**The share of Si replaced by Ga required for a set lattice parameter b in Ti3IrSi4 (Pm)**

For Ti3IrSi4 (Pm), the lattice parameter b depends on the share of Si replaced by Ga. Using SevenNet-l3i5 in SevenNet, we search for the share of Si replaced by Ga that gives 3.8901 Å, within 0.0040 Å. Consider only 0, 6.25, 12.5 and 25 %, since runs at any other setting are not possible here.

The first run, at 6.25 %, gives 3.8778 Å. Too low. To learn which way to move, a second run follows at 0 %, giving 3.8211 Å. The last step went the wrong way. The next run is therefore at 12.5 %, on the other side, and gives 3.8884 Å. The result is within the tolerance of the target value, so no further run is needed. The search took three runs.